For NaNbO3 (R-3), the biaxial strain in the (0001) plane yielding a density of 4.131 g/cm³ to within 0.010 g/cm³ is sought. PBEsol calculations with the unnamed code are used for this purpose. No settings other than -2, -1, 0, +1 and +2 % were available for the calculations.

At −2 %, a value of 4.365 g/cm³ is obtained. −1 % was tried next, because the value so far was too high and stretching a crystal usually lowers its density. It gave 4.308 g/cm³. A straight line through the last two runs reaches the target at about +2.1 %. The nearest available setting, +2 %, gives 4.134 g/cm³. The tolerance is therefore satisfied, and the search was completed after three runs.